Using PBE in VASP 6.6.1, we will search for the pressure at which the lattice parameter a of Ca2Zn3O5 (Immm) comes to 3.1034 Å, allowing a deviation of 0.0100 Å. In this tutorial, the only settings we can run are 0, 4, 8 and 16 GPa.

Our first try is at 0 GPa, and it gives 3.2056 Å. So far the value is too high. Since pressure usually shortens the lattice parameters, the next setting should lie on the side this points to, so we try 8 GPa. It gives 3.0987 Å. We are now within the tolerance, which ends the search after two runs. For a finer answer, interpolation between the runs puts exactly 3.1034 Å at roughly 7.65 GPa.